For Zr2Hf2N3 (R3m), the biaxial strain in the (10-10) plane is varied until the density comes to 10.62 g/cm³, within 0.02 g/cm³. The calculations use PET-OMAD-S in UPET 0.3.1. Calculations are limited to -2.25, -1.5, -0.75 and 0 %.

The search begins at 0 %, which gives 10.43 g/cm³. The result so far is too low, and stretching a crystal usually lowers its density. This points to −0.75 %. Result: 10.53 g/cm³. From the last two runs, a linear estimate gives roughly −1.43 %. The closest setting that can be used is −1.5 %. It yields 10.63 g/cm³. This matches the target within tolerance. Three runs in total.